We sought the biaxial strain in the (10-10) plane at which the density of CdTe (P3_121) reaches 6.73 g/cm³ within 0.01 g/cm³, using bond-order calculations in LAMMPS 22 Jul 2025. Calculations are available only at the following settings: -3, -1.5, 0 and +1.5 %.

We began at 0 %, which yields 6.54 g/cm³.

Because stretching a crystal usually lowers its density, a value that is too low indicates on which side the target lies. The next run was therefore made at -1.5 % and yielded 6.64 g/cm³.

A linear estimate from the last two results places the target near -2.9 %. At the closest available setting, -3 %, we obtain 6.73 g/cm³.

The result is within the tolerance, so no further runs were required.

All of the calculations discussed in this section are listed below in the order of execution.

```
strain (%)  density (g/cm³)
0                      6.54
-1.5                   6.64
-3                     6.73
```